Task: find the strain along [0001] under uniaxial stress at which the Fermi velocity of TiWCN (P3m1) reaches 2.443 ×10⁵ m/s, within 0.007 ×10⁵ m/s. Each trial is an LDA calculation in SIESTA. You may choose from -3, -2, -1 and 0 %, and no other settings are possible.

A first calculation at 0 % yields 2.389 ×10⁵ m/s. Since the starting setting was an extreme one and its result came out too low, the search can only move in one direction. Trying -1 % gives 2.420 ×10⁵ m/s. Next, a linear estimate from the last two runs gives about -1.7 %, so the run is made at -2 %. It gives 2.456 ×10⁵ m/s. Since 2.443 ×10⁵ m/s lies between the results for the adjacent settings -2 % and -1 %, and neither is within the tolerance, no available setting fits. The best we can report is -2 %, giving 2.456 ×10⁵ m/s. Linear interpolation between the two suggests about -1.6 %.